We searched for the biaxial strain in the (001) plane that brings the in-plane stress of ZrHf4N5 (I4/m) to -6.46 GPa within 1.00 GPa, using PBEsol in VASP. The calculations are limited to -1.6, -0.8, +0.8 and +1.6 %.

At +1.6 %, the starting value is 10.20 GPa.

The current value is too high. More stretching needs more tensile stress, so -0.8 % is the next choice, and it gives -5.99 GPa.

That matches -6.46 GPa within tolerance, so the search stops here, after two runs.